The question is at which pressure the minimum optical phonon frequency of CuPt (P4/mmm) equals 164.7 cm⁻¹, to within 1.0 cm⁻¹. It is answered by MEAM calculations carried out in LAMMPS 22 Jul 2025. Runs are available only at the following settings: 0, 3, 6, 9 and 12 GPa.

Run 1, at 12 GPa: 178.3 cm⁻¹. First run: boundary setting, value too high. Consequently only one direction is open. The next run, with 6 GPa, returns 164.1 cm⁻¹. This meets the target within the tolerance, which concludes the search. Interpolating between the calculated points, 164.7 cm⁻¹ corresponds to a setting of about 6.25 GPa.